### Formation energy as a selection criterion for crystals that contain gallium

The aim is to identify which of 10 crystals that contain gallium has a formation energy of -2.24 eV/atom within 0.09 eV/atom. Candidates are calculated one after another with MACE-MPA-0 in MACE. Earlier calculations provide the mean nearest-neighbour distance for each candidate. These values are collected below.

```
candidate,structure,mean nearest-neighbour distance (Å)
Na2Ga2Si3GeO12,P1,1.76
Ga3P2N,Cmc2_1,2.12
GaIn2N3,I-4m2,2.09
Ga2AgAsSe2,I-4m2,2.52
Ga7InAs8,Pm,2.50
Ga3Ge,P6_3/mmc,2.97
Al3Ga3Bi2SbAs3,Cm,2.55
ZnGaAu,half-Heusler,2.66
MgScGa3CdO8,R3m,2.04
Cr3GaN,Pm-3m,2.07
```

In earlier results for crystals that contain gallium, the formation energy is mostly higher when the mean nearest-neighbour distance is larger. The selection of candidates is based on this.

For Ga2AgAsSe2, the first candidate, the calculated formation energy is -0.40 eV/atom. A smaller mean nearest-neighbour distance is sought in the next candidate because the last result lies above the target. This leads to Na2Ga2Si3GeO12, with 1.76 Å, which gives -2.43 eV/atom. A larger mean nearest-neighbour distance is sought in the next candidate because the last result lies below the target. This leads to MgScGa3CdO8, with 2.04 Å, which gives -2.29 eV/atom. This is within the tolerance around the target of -2.24 eV/atom, so this crystal is the one sought. The search is ended after three runs.